Using MACE-MPA-0 in MACE 0.3.16, we look through 8 crystals that contain zirconium one by one for a mean nearest-neighbour distance of 2.270 Å, within 0.020 Å.

We already have the mean atomic mass for all the candidates. It is given in the table below.

```
candidate             mean atomic mass (u)
LaZrNO2 (I2_12_12_1)                  55.2
SrZrRu6Si4 (P6/mmm)                   74.8
ZrZn4Bi2As2 (P4/mmm)                 102.3
SrZrNb2O8 (C2)                        41.1
Sc2ZrCoO6 (Fm-3m)                     33.6
ZrTi4N5 (I4/m)                        35.3
ZrVN (Pmn2_1)                         52.1
ZrW3Si4Ge (Cm)                        92.0
```

Previous results for crystals that contain zirconium point to a trend: a higher mean atomic mass mostly comes with a larger mean nearest-neighbour distance. The search follows this trend.

1. For SrZrNb2O8, the first candidate, the calculated mean nearest-neighbour distance is 1.980 Å.
2. This is below the target, so we move to a crystal with a higher mean atomic mass, namely SrZrRu6Si4 (74.8 u), which gives 2.533 Å.
3. From a straight line through the last two results, the mean atomic mass we want is about 58.8 u. The nearest remaining candidate is LaZrNO2 (55.2 u), giving 2.201 Å.

Outcome: no match. The mean atomic mass being sought should lie between 55.2 u and 74.8 u, judging by the results and the rule behind the search, yet no untried candidate has a mean atomic mass in that interval. The best we managed was 2.201 Å, for LaZrNO2.